The task is to find a crystal with a formation energy of -1.12 eV/atom, within 0.05 eV/atom. There are 10 crystals of space group I4/mmm that contain nitrogen to choose from. We calculate them one by one with PBEsol in VASP.

Below is the mean nearest-neighbour distance of each candidate, as found in earlier calculations.

| candidate | mean nearest-neighbour distance (Å) |
|---|---|
| La3Ni2B2N3 | 2.02 |
| Li2GeN2 | 1.84 |
| Hf2NbN3 | 2.19 |
| Hf2Nb3N5 | 2.19 |
| Ti5In2CoN2 | 2.19 |
| Ti2Nb3N5 | 2.13 |
| Hf4CN2 | 2.22 |
| Nb4CN2 | 2.14 |
| Zr2Nb3N5 | 2.19 |
| ZnPb2N2 | 2.01 |

Earlier results hold a useful hint for crystals of space group I4/mmm that contain nitrogen. Those with a larger mean nearest-neighbour distance tend to have a lower formation energy. So the mean nearest-neighbour distance guides the search.

1. Our first choice is Li2GeN2. The calculated formation energy is -0.18 eV/atom.
2. This lies above the target. So we move to a larger mean nearest-neighbour distance. La3Ni2B2N3 has 2.02 Å and gives -1.13 eV/atom.

So this is the crystal we were looking for.